The question is which of 13 films with (11-20) faces has a surface energy of 0.96 J/m² to within 0.03 J/m². The surface energy is obtained candidate by candidate from PET-OMat-S calculations in UPET. The following table gives the mean nearest-neighbour distance of every candidate, as found in earlier calculations.

```
candidate          crystal structure    film  mean nearest-neighbour distance (Å)
Pb2TeSe(11-20)                  R-3m   6.7 Å                                3.007
LaYO3(11-20)                    P3m1   7.6 Å                                2.223
WMoC(11-20)                      R3m   7.5 Å                                2.061
SiPbC2(11-20)                   P3m1   5.1 Å                                1.959
CrPtTe2(11-20)                 P-3m1   6.2 Å                                2.685
CaMg(11-20)                     R-3m  14.8 Å                                3.371
Al2Ga3Sb5(11-20)                 R3m   6.6 Å                                2.685
AlCuAg2(11-20)                  P3m1   5.7 Å                                2.537
Si3C(11-20)                     P3m1   8.4 Å                                1.998
NiTeSe(11-20)                   P3m1   9.3 Å                                2.397
Al2GaSb2As(11-20)               P3m1   8.6 Å                                2.570
CrSb(11-20)                NiAs type   4.0 Å                                2.661
CoAg(11-20)                  WC type   4.1 Å                                2.472
```

To decide which candidate to try, we rely on earlier results for films with (11-20) faces, in which those with a larger mean nearest-neighbour distance mostly have a lower surface energy.

For the first candidate, WMoC(11-20), the calculation gives 3.01 J/m².

The result is too high, so we pick CaMg(11-20), which has a larger mean nearest-neighbour distance of 3.371 Å. Its calculation gives 0.42 J/m².

Drawing a straight line through the last two results, we expect the target near a mean nearest-neighbour distance of 3.098 Å. The closest remaining candidate is Pb2TeSe(11-20) (3.007 Å), which yields 0.45 J/m².

Since the result is below the target, we turn to a crystal with a smaller mean nearest-neighbour distance, namely Al2Ga3Sb5(11-20) (2.685 Å). It gives 0.50 J/m².

The value is too low. A smaller mean nearest-neighbour distance should help, so we take NiTeSe(11-20), whose mean nearest-neighbour distance is 2.397 Å, and obtain 0.60 J/m².

That is too low, so the next candidate should have a smaller mean nearest-neighbour distance: LaYO3(11-20), with 2.223 Å, which gives 0.98 J/m².

The search is thus finished after six runs, since this crystal is the one we set out to find.